### Locating the biaxial strain in its plane that yields the required film height in GeBi2Te4 (single layer)

This entry records a search for the biaxial strain in its plane that brings the film height of GeBi2Te4 (single layer) to 11.165 Å, with a tolerance of 0.030 Å. Each run uses PBE in GPAW. The settings open to calculation are limited to 0, +1.5, +3 and +6 %.

At 0 %, the first calculation gives 11.329 Å. A value above the target from the first run, taken at an end of the range, leaves only one direction open. Next in that direction is +1.5 %, with a result of 11.174 Å. This lies within the tolerance, so the search ends here.